We want a crystal with a band gap of 6.31 eV, give or take 0.20 eV, from a set of 9 crystals that contain aluminium. Each candidate gets its own r2SCAN+rVV10 calculation in the unnamed code.

The mean atomic mass of each candidate is known in advance and listed here.

```json
[
  {"candidate": "LiAlO2 (R-3m)", "mean atomic mass (u)": 16.5},
  {"candidate": "AlN (Fm-3m)", "mean atomic mass (u)": 20.5},
  {"candidate": "AlH3 (R-3c)", "mean atomic mass (u)": 7.5},
  {"candidate": "TiAl3 (I4/mmm)", "mean atomic mass (u)": 32.2},
  {"candidate": "TiAl (WC type)", "mean atomic mass (u)": 37.4},
  {"candidate": "MgAl2O4 (spinel)", "mean atomic mass (u)": 20.3},
  {"candidate": "AlNi (CsCl type)", "mean atomic mass (u)": 42.8},
  {"candidate": "AlAs (zinc blende)", "mean atomic mass (u)": 51.0},
  {"candidate": "AlN (P6_3/mmc)", "mean atomic mass (u)": 20.5}
]
```

In earlier results for crystals that contain aluminium, the band gap was mostly smaller where the mean atomic mass was higher. This helps decide which candidate to try. We start with AlNi and get 0.00 eV. The value falls short, so we pick LiAlO2, with a lower mean atomic mass of 16.5 u. Its result is 7.51 eV. That is too high, so next is a crystal with a higher mean atomic mass. This is AlN (Fm-3m), at 20.5 u, and it gives 5.54 eV. By a linear estimate, the target needs a mean atomic mass of about 18.9 u. Among the remaining crystals, MgAl2O4 is closest at 20.3 u. Its result is 6.19 eV. This crystal meets the target, and we stop.